Selection of a crystal of prescribed volume per atom from crystals that contain lead

We search 12 crystals that contain lead for one with a volume per atom of 31.0 Å³ within 0.6 Å³, calculating volume per atom with PBE in VASP for one candidate at a time. The mean atomic mass of each candidate is known beforehand and listed below.

```
candidate,mean atomic mass (u)
ZrSn2PbO6 (P4/mmm),63
La2SnPbO6 (I4/m),70
CrSnPb (C222),126
PbB2C2 (I4/mcm),51
Li2InPb (Heusler),84
BaSr3Pb4 (Cm),154
Ho2Co2Pb (P4/mbm),131
Zn3Sn2PbAs6 (P-4m2),91
K4NiAu6Pb2 (R-3m),139
CeNi4Pb (Cmmm),97
SrPbP (P-6m2),109
BePb4Se4S (I4mm),119
```

Candidates are ordered using a trend found earlier for crystals that contain lead, in which a higher mean atomic mass mostly goes with a larger volume per atom.

Initial candidate: BaSr3Pb4, with 38.7 Å³.

Since the result is too high, the next candidate has a lower mean atomic mass. BePb4Se4S, with 119 u, gives 27.9 Å³.

Linear estimate: mean atomic mass of about 129 u. Among the remaining candidates, Ho2Co2Pb (131 u) is nearest and yields 20.3 Å³.

The value for Ho2Co2Pb does not follow the expected dependence on mean atomic mass. The search proceeds with the remaining candidates. K4NiAu6Pb2 follows, as its mean atomic mass of 139 u is higher and the last result was too low. The result is 31.2 Å³.

As this result lies within tolerance of the target value, this crystal is the one sought.